The task is to find the pressure at which LaY (WC type) has a density of states near the Fermi level of 1.45 states/eV per atom, within 0.02 states/eV per atom. For this, calculations are made with LDA in FLEUR MaX-R8.1. Runs are restricted to a fixed set of settings, namely 0, 2, 4 and 8 GPa.

The first run is made at 8 GPa, and a value of 1.31 states/eV per atom is obtained. The search was started at an extreme setting, and the result came out too low. Only one direction is left open. With 2 GPa, the next run yields 1.56 states/eV per atom.

A linear estimate from the last two runs puts the target at about 4.6 GPa. Since the nearest setting that can be used is 4 GPa, the next run is made there. It gives 1.46 states/eV per atom. The target is therefore met within the tolerance, and the search ends here after three runs.